This section identifies a crystal among 13 crystals that contain tellurium whose density equals 5.588 g/cm³ within 0.100 g/cm³. Each candidate is calculated in turn with Stillinger-Weber in LAMMPS.

The table below lists the mean atomic mass, which we know in advance for all candidates.

| candidate | structure | mean atomic mass (u) |
|---|---|---|
| CdHg2Te3 | P3m1 | 149.4 |
| Zn3CdTeSeS2 | Cm | 72.4 |
| Zn3Cd3Te2Se3S | Cm | 88.1 |
| ZnHg5Te6 | P31m | 152.8 |
| Cd5Te4Se | Imm2 | 115.1 |
| Hg3TeS2 | P3m1 | 132.2 |
| Cd6Te5Se | Cm | 116.0 |
| Zn3TeS2 | Cmc2_1 | 64.6 |
| Cd4TeSe2S | P-42m | 95.9 |
| ZnCd2Te3 | P3m1 | 112.2 |
| Zn2TeS | R3m | 72.6 |
| Cd3HgTe2S2 | Cm | 107.1 |
| ZnCdHgTe3 | Cm | 126.9 |

Among crystals that contain tellurium, earlier results indicate that the mean atomic mass and the density mostly rise together, with a higher mean atomic mass pointing to a higher density. This guides the search. The first candidate is Zn3CdTeSeS2, whose density comes out at 5.022 g/cm³. Since the result is too low, the next candidate has a higher mean atomic mass. Cd4TeSe2S (95.9 u) gives 5.602 g/cm³. This crystal is therefore the one we look for, and the search ends.